# Determination of the strain along [0001] under uniaxial stress yielding a specified mean nearest-neighbour distance for B2SbP (R3m)

Calculations with PBEsol in VASP 6.6.1 were used to find the strain along [0001] under uniaxial stress at which B2SbP (R3m) attains a mean nearest-neighbour distance of 2.009 Å, within 0.002 Å. Results can be obtained at -3, -1.5, 0, +1.5 and +3 %, and at no other settings.

At 0 %, the first calculation yielded 2.027 Å. The result up to this point was too high. This, together with the fact that stretching a crystal usually moves its atoms apart, led to -3 % being calculated next, and 2.009 Å was obtained. The target of 2.009 Å was thus met within the tolerance, and no further runs were made.